# Crystals that contain indium screened by maximum zone-centre phonon frequency without LO shift

The aim is to find, among 11 crystals that contain indium, one with a maximum zone-centre phonon frequency without LO shift of 396.1 cm⁻¹, within 20.0 cm⁻¹. Candidates are calculated one after another with PET-MAD-S 1.6 in UPET. The mean atomic mass of every candidate is known beforehand:

| candidate | structure | mean atomic mass (u) |
|---|---|---|
| GaInBi2 | P3m1 | 151 |
| AlGa2InSb4 | P3m1 | 96 |
| AlIn2SbN2 | I-4m2 | 68 |
| NaInGeF6 | F-43m | 36 |
| ScAl2In3N6 | C2 | 44 |
| Ga2In2SbP3 | Pm | 73 |
| LiIn2TlC2 | P-6m2 | 77 |
| InAu3Sn4 | P-3m1 | 148 |
| CuInS2 | C2/m | 61 |
| In2Ge | antifluorite | 101 |
| GaIn2AuP4 | Pmm2 | 78 |

Earlier results for crystals that contain indium show that those with a higher mean atomic mass mostly have a lower maximum zone-centre phonon frequency without LO shift. This guides the choice of the next candidate. The search starts with ScAl2In3N6, which gives 693.5 cm⁻¹. Too high. The search moves to a higher mean atomic mass and takes Ga2In2SbP3 (73 u). Its result is 336.1 cm⁻¹. A straight line through the last two results puts the target at a mean atomic mass of about 68 u. Of the remaining candidates, AlIn2SbN2 comes nearest, with 68 u, and gives 654.3 cm⁻¹. Given the rule of the search and the results of three runs, the wanted mean atomic mass should be between 68 u and 73 u. No candidate that has not yet been tried has a value in that span, so the search ends without a match. The best result was 336.1 cm⁻¹, for Ga2In2SbP3.